Finding a crystal with a set transverse speed of sound among crystals of space group Amm2

The search covers 11 crystals of space group Amm2. Target: a transverse speed of sound of 4.873 km/s, within 0.100 km/s. Each candidate is calculated in turn, with PET-OMAD-S in UPET. Below, each candidate appears with its known mean atomic mass.

```
candidate    mean atomic mass (u)
HfTi3CN                        58
Ti2Pd3MoGe3                    81
HfTiSi4                        56
TiTaNbN3                       61
Mg3ZnTeSe2S                    57
Li2Nb3TeS6                     51
Si7C                           26
TiVB2                          30
HfTi3N2                        58
ZrTiCu2                        67
Sc3ZrB2C4                      30
```

Earlier results for crystals of space group Amm2 show a trend. Those with a higher mean atomic mass mostly have a lower transverse speed of sound. This guides the choice. Candidate one is Mg3ZnTeSe2S. Result: 2.074 km/s. That is too low. The next candidate has a lower mean atomic mass: Si7C, at 26 u. It gives 4.862 km/s. This is the crystal that was looked for. The search took two runs.